Here we have 11 oxygen interstitials, and we want the one whose defect formation energy is 0.9 eV, within 0.2 eV. We'll compute defect formation energy candidate by candidate with PBEsol in Quantum ESPRESSO 7.5.

For each candidate, the maximum shift of a host atom is already known from earlier calculations, as shown in the table.

| candidate | crystal structure | defect | max. shift of a host atom (Å) |
|---|---|---|---|
| Al2GaInO6 | R3 | O interstitial, cell of 41 atoms | 0.771 |
| ZrTi3O8 | Cm | O interstitial, cell of 37 atoms | 0.702 |
| ZnF2 | P4_2/mnm | O interstitial, cell of 25 atoms | 1.434 |
| MgZn4CdO6 | Cm | O interstitial, cell of 25 atoms | 0.845 |
| Si | diamond | O interstitial, cell of 33 atoms | 0.403 |
| Sr2MnO4 | I4/mmm | O interstitial, cell of 29 atoms | 0.312 |
| Sc2O3 | R-3c | O interstitial, cell of 41 atoms | 0.755 |
| ZrHfMo2Si2 | Pmc2_1 | O interstitial, cell of 25 atoms | 0.168 |
| Al2AsP | P-4m2 | O interstitial, cell of 33 atoms | 0.436 |
| RuGe | CsCl type | O interstitial, cell of 33 atoms | 0.358 |
| LiTi2O4 | spinel | O interstitial, cell of 29 atoms | 1.060 |

Looking at earlier results for oxygen interstitials, we see that a larger maximum shift of a host atom usually comes with a higher defect formation energy. That tells us where to look. Our first calculation is for the O interstitial in RuGe, and it gives 1.7 eV. Since the result is above the target, we pick the O interstitial in ZrHfMo2Si2 with its smaller maximum shift of a host atom of 0.168 Å. That gives -2.6 eV. Fitting a straight line through the last two results, we'd want a maximum shift of a host atom of roughly 0.323 Å. The O interstitial in Sr2MnO4 comes closest among the rest at 0.312 Å. It gives 1.1 eV. That matches the target of 0.9 eV within the tolerance, so this crystal is the one we wanted.